## The density of FeCoB (Ima2) as a function of biaxial strain in the (001) plane: locating the target

We want the biaxial strain in the (001) plane at which the density of FeCoB (Ima2) comes to 8.252 g/cm³, give or take 0.010 g/cm³, and we are finding it with PBEsol in VASP 6.6.1. We can carry out the calculations at -1.6, -0.8, 0, +0.8 and +1.6 %, and at no other settings.

Starting from 0 %, we get 8.136 g/cm³.

Our current value is too low, and stretching a crystal usually lowers its density. That tells us which side to search, so the next setting was -0.8 %, giving 8.211 g/cm³.

Drawing a straight line through the last two results puts the target near -1.24 %. We ran the closest available setting, -1.6 %, and got 8.286 g/cm³.

We have run out of settings to try. -1.6 % and -0.8 % sit next to each other and their results straddle 8.252 g/cm³, but neither is close enough. The better of the two is -1.6 %, giving 8.286 g/cm³. A linear estimate places the target near -1.24 %.